The aim is to find the pressure at which TaCoRhRu (Pmmm) has a mean nearest-neighbour distance of 2.6767 Å, to within 0.0010 Å. Calculations use PBE in VASP. Calculations can be done at 0, 2.5, 5 and 7.5 GPa only.

We start at 0 GPa. The result is 2.6849 Å. The current result is too high. It is known that pressure usually brings the atoms closer together. This points to 2.5 GPa, which gives 2.6767 Å. This is within the tolerance, so the search ends.